### Finding the pressure at which V2Se5 (I4/mmm) reaches a given density

At which pressure does the density of V2Se5 (I4/mmm) come to 3.727 g/cm³, to within 0.040 g/cm³? We answer this question with PBE calculations in VASP 6.6.1. Only the settings 0, 2, 4 and 6 GPa may be used for runs. Intermediate values are not accessible.

We begin at 0 GPa, which yields 3.389 g/cm³. Because pressure raises the density, a result that is too low tells us on which side of the current setting to look. The next run uses 2 GPa and yields 3.551 g/cm³.

From a linear estimate based on the last two runs, the target should be reached at about 4.2 GPa. The run at 4 GPa, the nearest possible setting, gives 3.736 g/cm³. This lies within the tolerance of the target, and the search ends here after three runs.